### A screen of crystals with the zinc-blende structure by lattice parameter a

Which of 15 crystals with the zinc-blende structure has a lattice parameter a of 6.00 Å, within 0.05 Å? The lattice parameter a is calculated for one candidate at a time. The calculations use AM05 in Quantum ESPRESSO 7.5. Each candidate comes with a known mean atomic mass. The values are listed here.

```
candidate	mean atomic mass (u)
GeSn	95.67
HgTe	164.09
InBi	161.90
GaAs	72.32
ZnS	48.72
ZnO	40.69
HgSe	139.78
InP	72.90
InAs	94.87
ZnTe	96.49
AlAs	50.95
MgTe	75.95
SiSn	73.40
GaP	50.35
SiGe	50.36
```

The choice is guided by earlier results. In crystals with the zinc-blende structure, the mean atomic mass and the lattice parameter a mostly rise together. A higher mean atomic mass points to a larger lattice parameter a.

The first calculation is for HgSe. It gives a lattice parameter a of 6.15 Å. The result is above the target. A crystal with a lower mean atomic mass is needed. ZnTe has a mean atomic mass of 96.49 u, and it gives 6.08 Å. A linear estimate from the last two results gives a mean atomic mass of about 47.02 u. ZnS is nearest among those left. Its mean atomic mass is 48.72 u, and it gives 5.36 Å. The last two results define a straight line. That line meets the target at a mean atomic mass near 91.18 u. So InAs is next, at 94.87 u. It yields 6.10 Å. This lies above the target. A lower mean atomic mass should help. SiSn is taken next, with a mean atomic mass of 73.40 u. The result is 6.01 Å. The search ends here. This crystal is the one sought.